The density of states near the Fermi level of VWN2 (Imm2) should reach 0.388 states/eV per atom, within 0.020 states/eV per atom. The thickness of a film with (100) faces needed for this is found from r2SCAN calculations in VASP 6.6.1. Structural relaxation preceded these calculations and used PBE. Calculations are available only at the following settings: 4.2, 5.7, 7.1 and 8.5 Å.

The first run, at 5.7 Å, gives 0.644 states/eV per atom.

This is too high, and one run does not show which way to go. A second run at 8.5 Å gives 0.381 states/eV per atom. The result meets the target of 0.388 states/eV per atom within the tolerance, so no further run is needed. The search took two runs.